# Determination of the biaxial strain in the (0001) plane required for a given band gap of Ge3N4 (P31c)

For Ge3N4 (P31c), the biaxial strain in the (0001) plane is sought at which the band gap equals 3.102 eV within a tolerance of 0.020 eV. The calculations use r2SCAN in the unnamed code. At settings other than -2.4, -1.6, -0.8 and 0 %, no runs could be done.

At -0.8 %, the first calculation yields 2.950 eV.

As the value is too low and its dependence on the setting is not yet known, a second calculation is performed at -1.6 %. It yields 3.108 eV. The deviation from the target is now within the tolerance, and the search is concluded.